### Matching a desired surface energy across films with (100) faces that contain silicon

We seek, among 10 films with (100) faces that contain silicon, a crystal whose surface energy equals 1.808 J/m² to within 0.040 J/m², calculating the surface energy of each candidate in turn with CP2K using PBE. The table below lists the mean nearest-neighbour distance of each candidate, taken from earlier calculations.

```
candidate       crystal structure    film  mean nearest-neighbour distance (Å)
NiPtSi2(100)               Pmn2_1  10.5 Å                               2.3335
HfTiSi2(100)               Pmn2_1   3.7 Å                               2.5291
CoNiSi2(100)                 P2_1  13.4 Å                               2.2880
Pt2Si(100)                 I4/mmm   9.8 Å                               2.4675
TiPdSi2(100)               Pmn2_1   5.9 Å                               2.5080
SiGeO4(100)               P-42_1m   8.7 Å                               1.7821
TiSi(100)                    Pnma  13.1 Å                               2.4696
TaSi2BiO8(100)              I-4m2  10.3 Å                               1.7372
MoSiO4(100)                  Cmmm   9.5 Å                               1.8348
Hf2Si3Ge(100)                  C2   6.6 Å                               2.6400
```

Since earlier results for films with (100) faces that contain silicon show that those with a larger mean nearest-neighbour distance mostly have a higher surface energy, the mean nearest-neighbour distance of each candidate offered a guide to where its surface energy would lie.

1. Beginning with TaSi2BiO8(100), one obtains a surface energy of 0.387 J/m².
2. Too low a result leads next to Hf2Si3Ge(100), whose mean nearest-neighbour distance of 2.6400 Å is larger, and the calculation gives 1.775 J/m².

As this result meets the target within the tolerance, this crystal is the one being looked for, and the search was complete after two runs.